# Identifying crystals of space group R-3m with a target maximum zone-centre phonon frequency without LO shift

The aim is to identify, from 9 crystals of space group R-3m, a crystal whose maximum zone-centre phonon frequency without LO shift equals 567.03 cm⁻¹ with a tolerance of 20.00 cm⁻¹. Candidates are calculated one after another with MACE-MPA-0+D3(BJ) in MACE 0.3.16. The candidates are listed below together with their bulk modulus, as obtained in earlier calculations.

```
candidate   bulk modulus (GPa)
YScAl2N4                224.06
Cs2MgS2O6                45.18
MgAl2Se2S2               51.65
Mg3Zn2O5                169.04
NaTlSe2                  39.19
Zr5SiN8                 189.40
La2GeCl2                 30.26
P2Te2Se                  38.25
LuAl2CNO                189.00
```

Among crystals of space group R-3m, previous calculations show that a higher bulk modulus generally accompanies a higher maximum zone-centre phonon frequency without LO shift. The selection is informed by this correlation.

The first candidate, YScAl2N4, gives a maximum zone-centre phonon frequency without LO shift of 688.57 cm⁻¹. With the value too high, a lower bulk modulus is sought, and LuAl2CNO (189.00 GPa) is selected. It returns 742.76 cm⁻¹. The calculation for LuAl2CNO runs against the rule of thumb, moving away from the target, so the bulk modulus cannot be the only guide. We continue with the remaining candidates. Since the result lies above the target, the next candidate should have a lower bulk modulus. The choice is Mg3Zn2O5 (169.04 GPa), giving 582.65 cm⁻¹. The result agrees with 567.03 cm⁻¹ within the tolerance, so this crystal is the one sought.